For Na (hcp), we search for the share of Na replaced by Mg that yields a bulk modulus of 18.39 GPa, allowing a deviation of 4.00 GPa. Each trial is a calculation with PBEsol in VASP. In answering it, we can draw only on calculations at 0, 16.7, 83.3 and 100 %, the settings at which runs are possible.

We begin at 83.3 %, where the calculation yields 30.10 GPa. The value so far lies above the target. Since one run cannot show the direction to go, we try 16.7 % next and obtain 10.66 GPa. In the end, no setting qualifies. The target of 18.39 GPa falls between the results for the adjacent settings 16.7 % and 83.3 %, and both lie outside the tolerance. The closest result belongs to 16.7 %, namely 10.66 GPa, and linear interpolation between the two indicates that the target would be met at about 43 %.